**Finding the share of Br replaced by I that gives AgBr (rock salt) the volume per atom we want**

For AgBr (rock salt), we look for the share of Br replaced by I that brings the volume per atom to 25.842 Å³, within 0.200 Å³. Each run uses PBEsol in VASP 6.6.1. Here the calculations cover 0, 25, 50, 75 and 100 % and no other settings.

The first run, at 25 %, gives 23.878 Å³. That is too low, and one run doesn't tell us which way to go, so we try 50 % next, which gives 24.896 Å³. If we draw a straight line through the last two points, it reaches the target near 73 %. We run the closest available setting, 75 %, and get 25.863 Å³. This one lands close enough to 25.842 Å³, inside the tolerance, and the search ends.